The maximum zone-centre phonon frequency without LO shift as a search criterion across crystals that contain ruthenium

This search covers 14 crystals that contain ruthenium. We seek a maximum zone-centre phonon frequency without LO shift of 354.74 cm⁻¹ within 10.00 cm⁻¹. Each candidate is calculated in turn with MACE-MPA-0 in MACE. Earlier calculations give the mean nearest-neighbour distance of each candidate:

| candidate | structure | mean nearest-neighbour distance (Å) |
|---|---|---|
| Ni2CuRu | R3m | 2.52 |
| Co2NiRu | R3m | 2.50 |
| RuAs2 | Pnnm | 2.45 |
| Al2RhRu | Heusler | 2.60 |
| Sr2TiRuS6 | I4/m | 2.53 |
| Co8RhRu | P3m1 | 2.50 |
| Ni3Ru4 | I4/mmm | 2.59 |
| HfRuPb2O6 | I4mm | 2.17 |
| Mn3RuO8 | Pm | 1.94 |
| NiRu2 | I4/mmm | 2.63 |
| NbRuO4 | I-4m2 | 2.03 |
| RuWGe2 | Heusler | 2.67 |
| NiRu3Si8 | Pm-3m | 2.40 |
| GaRu3Ge2 | P6/mmm | 2.55 |

Among crystals that contain ruthenium, those with a larger mean nearest-neighbour distance mostly have a lower maximum zone-centre phonon frequency without LO shift, according to earlier results. The search uses this trend.

The search begins with NbRuO4, which gives 486.29 cm⁻¹.

Too high, so a crystal with a larger mean nearest-neighbour distance is tried: NiRu3Si8, at 2.40 Å, which gives 350.43 cm⁻¹.

This is the crystal sought. In total, two runs were made.